The goal: among 10 crystals that contain lithium, find an elastic constant C11 of 84.0 GPa. Within 2.0 GPa is fine. The elastic constant C11 comes from PBEsol, run in SIESTA, candidate by candidate.

Earlier calculations gave the volume per atom for every candidate. The table lists them.

```
candidate     structure  volume per atom (Å³)
Li2F          CdI2 type                11.945
CsLi2Sb         Heusler                27.388
LiInPtSn          F-43m                17.960
Li2CdPb         Heusler                19.163
LiInTe2           I-42d                32.912
Li6ZnCd            R-3m                16.088
SrLiN          P4_2/mmc                17.813
CaLiBi     half-Heusler                30.634
Li2GaAu           F-43m                14.622
LiAg3O2            R-3m                16.071
```

Here is a useful trend. Among crystals that contain lithium, when the volume per atom is larger, the elastic constant C11 is mostly lower. Earlier results show this. We follow it.

We start with Li2CdPb. Its elastic constant C11 comes out at 52.7 GPa. The value is too low, so we move to a smaller volume per atom. We take Li2F (11.945 Å³) and get 83.6 GPa. That is close enough to 84.0 GPa. We are done after two runs.